### Biaxial strain in the (010) plane required for a given strain normal to the plane of Ti5Ir6Mo (Pm)

This section determines the biaxial strain in the (010) plane required for Ti5Ir6Mo (Pm) to reach a strain normal to the plane of -0.758 % within 0.100 %. All runs were performed in UPET at the PET-OMAD-S level. No settings other than -1.5, -0.75, +0.75 and +1.5 % are accessible in the calculations.

An initial calculation at +1.5 % resulted in -1.362 %. It is known that a crystal that is stretched in a plane usually gets thinner across it. Because the current value is too low, +0.75 % was chosen next, and it yielded -0.688 %. The required value of -0.758 % is reproduced within the tolerance. No further settings were tried. An exact value of -0.758 % would be expected at approximately +0.828 %, by interpolation between the runs.